Target formation energy within a group of crystals of space group P2_1 that contain germanium

Question: which of 12 crystals of space group P2_1 that contain germanium has a formation energy of -0.49 eV/atom, within 0.02 eV/atom? The formation energy is calculated with LDA in SIESTA, one candidate at a time. Mean nearest-neighbour distance for each candidate, from earlier calculations:

```
candidate,mean nearest-neighbour distance (Å)
IrMoGe2,2.470
CoNiGe2,2.372
Co2SiGe,2.307
PdIrGe2,2.566
CoPdGe2,2.392
WMoGe2,2.478
PdRuGe2,2.491
CoPtGe2,2.389
NiPdSiGe,2.344
Mg2SiGeN4,1.847
RuMoGe2,2.458
PdWGe2,2.531
```

Among crystals of space group P2_1 that contain germanium, those with a larger mean nearest-neighbour distance mostly have a higher formation energy. The search uses this.

1. First candidate: PdWGe2, with -0.11 eV/atom.
2. Too high. Next is a crystal with a smaller mean nearest-neighbour distance, NiPdSiGe at 2.344 Å. Result: -0.44 eV/atom.
3. Linear estimate: a mean nearest-neighbour distance of about 2.316 Å. Nearest remaining candidate: Co2SiGe, with 2.307 Å. Result: -0.50 eV/atom.

This is the crystal searched for. The search ends.